Target lattice parameter c within crystals of space group P-4

Target: a lattice parameter c of 9.137 Å within 0.100 Å, among 13 crystals of space group P-4. Each candidate is calculated in turn with PET-OMAD-S in UPET 0.3.1.

Mean atomic mass, already known, for each candidate:

\begin{tabular}{lr}
\hline
candidate & mean atomic mass (u) \\
\hline
Ga3In5N8 & 55.96 \\
AlGaAg2Se2S2 & 66.81 \\
Zn4Si3GeN8 & 33.15 \\
Ti3Si5C8 & 23.76 \\
GaCuSeS & 61.08 \\
Hf3Si5C8 & 48.25 \\
Zr3Si5C8 & 31.89 \\
ZnHgSiSe2S2 & 73.73 \\
Ta3Si5C8 & 48.71 \\
AlAgSeS & 61.47 \\
Si3GeO8 & 23.74 \\
Na6AsPSe8 & 54.73 \\
ScGaP2O8 & 25.38 \\
\hline
\end{tabular}

The search is guided by earlier results for crystals of space group P-4: where the mean atomic mass is higher, the lattice parameter c is mostly larger as well. Candidate 1 is Si3GeO8, with a lattice parameter c of 7.425 Å. Below the target, so a higher mean atomic mass is tried next. Hf3Si5C8, at 48.25 u, gives 9.082 Å. Close enough to 9.137 Å, so this is the crystal sought.